At which biaxial strain in the (001) plane does the strain normal to the plane of PbZrO3 (Amm2) reach -1.5 %, within 0.1 %? We answer this with r2SCAN calculations in VASP. Calculations are available only at -1.6, -0.8, +0.8 and +1.6 %.

Starting from -0.8 %, the calculation gives 0.8 %.

The value obtained so far is too high. It is known that a crystal that is stretched in a plane usually gets thinner across it, so the search moves to +1.6 % and obtains -1.4 %. This lies within the tolerance, and the search ends after two runs.